At what strain along [001] under uniaxial stress does VPt (Pmma) reach a Fermi velocity of 3.22 ×10⁵ m/s, within 0.01 ×10⁵ m/s? Calculations with r2SCAN in VASP 6.6.1 can answer that, as follows. Runs can be set up at 0, +1.5, +3 and +4.5 %, but not at any setting other than these.

The first run, at 0 %, gives 3.25 ×10⁵ m/s. The first run used a setting at one end of the range, and its value came out too high. That leaves only the settings on one side, so the next run uses +1.5 %. It gives 3.22 ×10⁵ m/s. This result is close enough to 3.22 ×10⁵ m/s, and the search ends after two runs.